### Worked problem: a target exciton binding energy among crystals that contain oxygen

Question: which of the 11 crystals that contain oxygen reaches an exciton binding energy of 0.47 eV, within 0.03 eV? It is answered by calculating one candidate at a time with HSE06+BSE in VASP 6.6.1. The crystal structures were relaxed beforehand with another method, HSE06.

Given data: the refractive index at 589 nm with excitons of every candidate, taken from earlier calculations.

| candidate | structure | refractive index at 589 nm, with excitons |
|---|---|---|
| Ca3V2O8 | C2/m | 2.03 |
| ScVO4 | I4_1/amd | 2.30 |
| Ba2Al3InO8 | P3 | 1.81 |
| MgZrO3 | Imma | 2.08 |
| MnWO4 | P2/c | 2.43 |
| SiO2 | P6_222 | 1.55 |
| SnSiO4 | P321 | 1.68 |
| SiO2 | P3_221 | 1.60 |
| SrHfO3 | R-3c | 2.06 |
| Sc2Sn2O7 | C2/m | 2.01 |
| BaTiO3 | R3m | 2.42 |

Since earlier results for crystals that contain oxygen mostly pair a higher refractive index at 589 nm with excitons with a smaller exciton binding energy, this trend directs the search.

1. The search begins with Ba2Al3InO8, which gives 0.88 eV.
2. Since the value is too high, the search moves to a higher refractive index at 589 nm with excitons. The choice is MgZrO3 (2.08), which gives 0.49 eV.

That matches the target of 0.47 eV, and the search stops after two runs.